**Shear strain between [001] and [010] as a control on the mean nearest-neighbour distance of Hf3Ti2NbN6 (Amm2)**

For Hf3Ti2NbN6 (Amm2), the question is which shear strain between [001] and [010] yields a mean nearest-neighbour distance of 2.191 Å within 0.001 Å. Calculations with PBE, carried out in VASP 6.6.1, provide the answer. Calculations are available only at the following settings: 0, +1.12, +2.25 and +3.38 %.

We begin at 0 %, where the calculation yields 2.195 Å. A value that is too high at the very end of the range leaves only one direction open. The search accordingly moves to +1.12 %, where the result is 2.191 Å. The value falls within the tolerance, and the search stops here, having used two runs.